# Finding a crystal with a set density among crystals that contain copper

I have 13 crystals that contain copper to choose from, and I want one with a density of 6.621 g/cm³ within 0.200 g/cm³. I compute the density for one candidate at a time, with PBE in SIESTA 5.4.2.

Here is the mean atomic mass of every candidate, known in advance.

| candidate | structure | mean atomic mass (u) |
|---|---|---|
| BaCaCu2O4 | Amm2 | 46.06 |
| CuAuO | Cmme | 92.17 |
| NaZn2CuH6 | Fm-3m | 22.33 |
| Al5Ni2Cu2Ir | Cm | 57.16 |
| Cu5Pd4Sn3 | P3m1 | 91.63 |
| NbCu3S4 | P-43m | 51.47 |
| InCu | WC type | 89.18 |
| Cu6GeSn | Pmm2 | 71.58 |
| CuRhO2 | R-3m | 49.61 |
| K2CuAs | Cmcm | 54.17 |
| TaCu | WC type | 122.25 |
| CuAg2Sn | Heusler | 99.50 |
| CuS | P6_3mc | 47.80 |

Among crystals that contain copper, earlier results show that a higher mean atomic mass mostly goes with a higher density. I let this guide which candidate to try.

The first candidate is Cu5Pd4Sn3, with a density of 9.758 g/cm³. The value is above the target. I therefore chose Al5Ni2Cu2Ir, with its lower mean atomic mass of 57.16 u, and got 6.730 g/cm³. With this result, I have found the crystal I was looking for, after two runs.